## Finding the pressure that gives Ga2PN (P-3m1) a wanted lattice parameter c

For Ga2PN (P-3m1), we search for the pressure that yields a lattice parameter c of 14.927 Å, allowing a deviation of 0.060 Å. Each trial is a calculation with rVV10 in the unnamed plane-wave code. In answering it, we can draw only on calculations at 0, 1.5, 3 and 4.5 GPa, the settings at which runs are possible.

A first calculation at 0 GPa returns 15.803 Å.

The result up to this point is too high. It is known that pressure usually shortens the lattice parameters, so the setting has to be shifted accordingly, and with 1.5 GPa the calculation gives 15.279 Å.

The linear estimate based on the two most recent runs is about 2.5 GPa. Since 3 GPa is the nearest setting available, we calculate there and find 14.912 Å.

After three runs, the setting 3 GPa gives 14.912 Å, which satisfies the target of 14.927 Å.

To close this part, the table below summarizes every run in the sequence in which it was carried out.

```
pressure (GPa)   c (Å)
0               15.803
1.5             15.279
3               14.912
```